Among 15 crystals of space group P2_1/m, we look for a density of 4.921 g/cm³ within 0.200 g/cm³, calculating one candidate after another with LDA in SIESTA 5.4.2. For every candidate, the mean atomic mass is known beforehand and given below.

```
candidate,mean atomic mass (u)
PtSeS,102.04
BaSO3,43.48
MoSnS4,57.15
PtSnSe4,104.95
TaVO5,44.56
TiPtSe4,93.14
PdIrSi2,88.70
ZrHfO4,55.62
BeAlGaO4,24.24
NiPdGe2,77.59
CdSnO2,65.78
SnPb2O3,96.85
ZrHfS4,66.33
NbPtSe4,100.64
ZrHfSe4,97.60
```

For crystals of space group P2_1/m, earlier results link a higher mean atomic mass to a higher density in most cases. Candidates are picked with this in mind.

The calculation for NiPdGe2, the first candidate, yields a density of 9.023 g/cm³.

Since the value is above the target, we turn to BaSO3, with a lower mean atomic mass of 43.48 u. It returns 4.797 g/cm³.

This is within the tolerance, so this crystal is the one sought.